For W3MoSe8 (Pmm2), we look for the pressure at which the volume per atom comes to 18.23 Å³, within 0.08 Å³. Each run is a calculation with PBE+D3(BJ) in VASP 6.6.1. Calculations are available only at the following settings: 0, 1.5, 3 and 6 GPa.

Our starting point is 0 GPa, which gives 19.84 Å³. The value so far is too high. Since pressure lowers the volume per atom, the next setting should lie on the side this indicates, so we try 1.5 GPa. It gives 19.32 Å³.

A straight line through the last two runs reaches the target at about 4.6 GPa. The nearest available setting is 6 GPa, which gives 18.26 Å³. This is within the tolerance of the target, so the search ends here.